This search covers 9 crystals that contain ruthenium and targets a density of states near the Fermi level of 0.32 states/eV per atom within 0.03 states/eV per atom. The density of states near the Fermi level is calculated for each candidate in turn, with r2SCAN in Quantum ESPRESSO 7.5. Before the calculations, the structures were relaxed using PBEsol.

The mean atomic mass is already known for each candidate and is listed below.

```
candidate    structure  mean atomic mass (u)
CuRu         CsCl type                  82.3
ZrTiRuN3          P3m1                  47.0
NiPdPtRu          Pmmm                 115.3
Ni3Pt2RuSi3       Amm2                  83.5
IrRu4               Cm                 119.3
Ni3Pd2RuSi3       Amm2                  63.8
RuSi         CsCl type                  64.6
NiRuSi4         P4/mmm                  45.4
NbCoIrRu          Pmmm                 111.3
```

We are guided by a trend from earlier results for crystals that contain ruthenium: a higher mean atomic mass mostly comes with a higher density of states near the Fermi level.

Our first calculation, for NbCoIrRu, yields 0.73 states/eV per atom. The value is above the target. The next candidate should have a lower mean atomic mass. Ni3Pt2RuSi3 has 83.5 u, and it gives 0.42 states/eV per atom. A linear estimate from the last two points suggests a mean atomic mass near 74.5 u. Of those left, CuRu, at 82.3 u, comes closest and yields 1.15 states/eV per atom. The result for CuRu moved away from the target, against the rule of thumb, so the mean atomic mass is not all that counts. We continue the search. To bring the value down, the search moves to a lower mean atomic mass and takes NiRuSi4 (45.4 u), which gives 0.34 states/eV per atom. With this result the crystal meets the target of 0.32 states/eV per atom, and we stop after four runs.